This search covers 15 sheets that contain tin. The aim is an electron affinity of 1.95 eV, within 0.05 eV, calculated with r2SCAN+D3(BJ) in GPAW, one crystal after another.

For each candidate, the band gap is already known from earlier calculations. The table collects these values.

| candidate | form | band gap (eV) |
|---|---|---|
| ZrHfSn2S8 | 2 layers | 1.610 |
| SnO2 | single layer | 3.447 |
| HfSnS4 | 2 layers | 0.648 |
| Pt2SnSe4S2 | 2 layers | 1.471 |
| SnSe2 | 4 layers | 1.013 |
| ZrSn3S8 | single layer | 1.138 |
| HfSn2S6 | 2 layers | 1.364 |
| PtSnS4 | single layer | 1.443 |
| Hf2Sn2Se5S3 | single layer | 1.219 |
| SnPbI6 | 2 layers | 1.059 |
| PtSnSe2S2 | 3 layers | 1.177 |
| ZrSn2S6 | single layer | 1.357 |
| GeSn3S8 | single layer | 1.508 |
| TiSn2S6 | 2 layers | 0.845 |
| SnH4N2F2 | single layer | 4.333 |

Within sheets that contain tin, earlier results show that a larger band gap mostly means a smaller electron affinity. The search relies on this rule for these crystals only. ZrSn2S6 goes first, with an electron affinity of 5.62 eV. We need a lower value and turn to SnH4N2F2, with a larger band gap of 4.333 eV. It returns 1.92 eV. The result meets the target of 1.95 eV, so this crystal is the answer.